At which pressure does the lattice parameter a of Ce3ZrO8 (C2/m) reach 12.11 Å, within 0.02 Å? We answer this with PBEsol calculations in VASP. Runs can be carried out only at 0, 5, 10 and 20 GPa, with no intermediate settings.

A first calculation at 0 GPa returns 12.43 Å. The value obtained so far is too high. It is known that pressure usually shortens the lattice parameters, so the search moves to 5 GPa and obtains 12.33 Å. A straight line through the last two runs reaches the target at about 16.0 GPa. The nearest available setting, 20 GPa, gives 12.10 Å. This value falls inside the tolerance, which concludes the search.

For reference, each run is listed below in order of execution.

| pressure (GPa) | a (Å) |
|---|---|
| 0 | 12.43 |
| 5 | 12.33 |
| 20 | 12.10 |